**Looking among crystals of space group P3m1 that contain germanium for one with a given volume per atom**

The aim is to find, among 15 crystals of space group P3m1 that contain germanium, a crystal whose volume per atom is 15.3 Å³ to within 0.5 Å³. Each candidate is calculated in turn with PBE using CP2K 2026.2.

For all candidates the mean atomic mass is known in advance, as shown in the following table.

| candidate | mean atomic mass (u) |
|---|---|
| SiGe2 | 58 |
| GeSn3C2 | 75 |
| Si2Ge3Sn3 | 79 |
| Li18Si3Ge5 | 22 |
| Si3Ge | 39 |
| Ge7C | 65 |
| Ge5Sn2C | 77 |
| Si5Ge2SnC4 | 38 |
| MoGeSnC | 75 |
| SiGeSn | 73 |
| Si4GeC | 33 |
| Si2Ge2PbC | 70 |
| TaSi3Ge2C2 | 54 |
| Si5Ge4Sn3 | 66 |
| CdGePN | 58 |

Among crystals of space group P3m1 that contain germanium, earlier results indicate that a higher mean atomic mass usually goes with a larger volume per atom. That trend is used to guide the search.

For the first candidate, CdGePN, the calculated volume per atom is 18.9 Å³.

That is too high, so the next candidate should have a mean atomic mass that is lower: Si3Ge, with 39 u. It gives 21.2 Å³.

This is a step away from the target for Si3Ge, which the rule of thumb did not predict, so the mean atomic mass is not the whole story. The search continues with the remaining candidates. As the result lies above the target, the search continues with Li18Si3Ge5, where the mean atomic mass is lower at 22 u, and obtains 15.5 Å³.

This crystal fits the requirement, so no further candidates need to be checked.